## Density of PdPt5Ge3 (Amm2) as a function of pressure

For PdPt5Ge3 (Amm2), we look for the pressure at which the density equals 16.092 g/cm³ within a tolerance of 0.040 g/cm³. The answer is found by running PBEsol calculations in VASP at several settings. Runs can be carried out at 0, 4, 8 and 12 GPa and at no other settings.

At 12 GPa, the starting point, the calculation yields 16.651 g/cm³. The result up to here was too high. Given that pressure raises the density, the appropriate next setting was 8 GPa, and it gave 16.393 g/cm³. From a straight line through the previous two points, the target should lie at about 3.3 GPa. The run at 4 GPa, the closest setting available, returns 16.119 g/cm³. The result falls within the tolerance around the target 16.092 g/cm³, which ended the search after three runs.